Li2O (antifluorite): finding the share of Li replaced by Na that gives a chosen volume per atom

This search looks for the share of Li replaced by Na that brings the volume per atom of Li2O (antifluorite) to 8.50 Å³, with a tolerance of 0.30 Å³, using PBE calculations run in CP2K 2026.2. The calculations are restricted to the following settings: 0, 25, 50, 87.5 and 100 %.

At 87.5 %, the starting point, the result is 14.18 Å³. The first value is too high. A run at 25 % is needed to establish the direction, and it gives 10.42 Å³. The change was in the right direction but too small, so we go on to 0 % and obtain 8.42 Å³. The result is close enough to the target of 8.50 Å³, and the search stops after three runs.